This entry seeks the pressure at which WMoS4 (P-6m2) has a lattice parameter a of 3.1343 Å. A deviation of 0.0020 Å is accepted. The runs use PBE+D3(BJ) in VASP. Only the settings 0, 2, 4 and 6 GPa are available for runs.

The first run, at 4 GPa, gives 3.1182 Å. The value so far is too low. It is known that pressure usually shortens the lattice parameters. The next setting is chosen on the side this points to. That setting is 0 GPa. It gives 3.1509 Å.

The last two runs define a straight line. It meets the target at about 2.0 GPa. At 2 GPa, the nearest setting, the value is 3.1338 Å. This is close enough to the target. No further runs are needed.